Which pressure gives La4S3O3 (P2/m) a density of 5.55 g/cm³, within 0.02 g/cm³? Calculations with PBEsol in VASP 6.6.1 settle this. Only 0, 1.5, 3, 4.5 and 6 GPa are available as settings for the runs.

At 0 GPa, the first calculation yields 5.50 g/cm³. With the value too low, we turn to 1.5 GPa, because pressure raises the density. This run gives 5.62 g/cm³. No setting reaches 5.55 g/cm³ within the tolerance. The target lies between the results for 0 GPa and 1.5 GPa, but neither comes close enough. The closest is 0 GPa, with 5.50 g/cm³. A straight line between the two results reaches 5.55 g/cm³ at about 0.6 GPa.